For TaWSe2S2 (P3m1), the pressure is sought at which the lattice parameter a comes to 3.2463 Å, with a tolerance of 0.0030 Å. Each run is a PBE+D3(BJ) calculation in VASP. Calculations are available only at 0, 2, 4 and 6 GPa.

Beginning at 0 GPa, the calculation returns 3.2896 Å. So far the value is too high. It is known that pressure usually shortens the lattice parameters. The next run accordingly used 4 GPa and obtained 3.2483 Å. The result is close enough to 3.2463 Å to lie within the tolerance, so the search stops here.